Which biaxial strain in the (001) plane gives In7As3P4 (Cm) a mean nearest-neighbour distance of 2.5702 Å, within 0.0010 Å? Runs with PBEsol+D3(BJ) in SIESTA 5.4.2 settle this. Restrict the search to -1.2, 0, +1.2 and +2.4 %, since these are the only settings at which runs can be carried out.

At 0 % the result is 2.5534 Å. The value so far is too low. Since stretching a crystal usually moves its atoms apart, the next setting to try is +1.2 %, which gives 2.5626 Å. A straight line through the last two runs reaches the target at about +2.2 %. The nearest available setting is +2.4 %, which gives 2.5706 Å. This falls within the tolerance, which ends the search.